Runs with PET-MAD-S 1.6 in UPET 0.3.1 are used to determine the strain along [010] under uniaxial stress at which TiPd (Pmma) has a density of 8.183 g/cm³, within 0.007 g/cm³. Runs can be carried out at 0, +1.5, +3 and +4.5 %, and nowhere in between.

A first run at 0 % yields 8.298 g/cm³. At this stage the result is too high. It is known that stretching a crystal usually lowers its density, so the search moved to +1.5 %, which gave 8.243 g/cm³.

On a linear estimate from the two latest runs, the target lies near +3.1 %. The nearest setting is +3 %, giving 8.198 g/cm³. Still short of the target, though in the right direction. Going further, to +4.5 %, gives 8.162 g/cm³. Neither +3 % nor +4.5 % gives a result within the tolerance, although the target, 8.183 g/cm³, lies between them. The closer of the pair is +3 %, at 8.198 g/cm³. Interpolating linearly between them gives an estimate of about +3.6 %.